Worked exercise: setting the band gap of MgO (rock salt) through the thickness of a film with (110) faces

The exercise asked at which thickness of a film with (110) faces the band gap of MgO (rock salt) reached 2.744 eV, within 0.006 eV. Calculations with r2SCAN in VASP 6.6.1 were used to answer it. Only 6, 10.4, 14.9 and 19.3 Å were open to calculation, so the answer had to be chosen from among these values.

The search started with a run at 6 Å, which gave 2.578 eV. With the first run at the end of the available range and its result too low, every remaining candidate lay on one side. We took 14.9 Å next and obtained 2.731 eV. The last step went the right way but not far enough, so the next run was made further on, at 19.3 Å. It gave 2.746 eV. The result was close enough to 2.744 eV, within the tolerance, and the search stopped here.